Here we search for one setting. What thickness of a film with (110) faces brings the band gap of MgSiAs2 (I-42d) to 0.39 eV? We accept any result within 0.03 eV. The runs use VASP 6.6.1 with PBEsol. We can only run the calculation at a fixed set of settings. These are 6.3, 8.4, 10.5 and 12.6 Å.

Our starting point is 8.4 Å. There the value is 0.85 eV. We are too high, and one point says nothing about the slope. Next we run at 10.5 Å, and get 0.90 eV. The last step went the wrong way. So we go to the other side, to 6.3 Å. It gives 0.38 eV. The result lies within the tolerance. The search is over after three runs.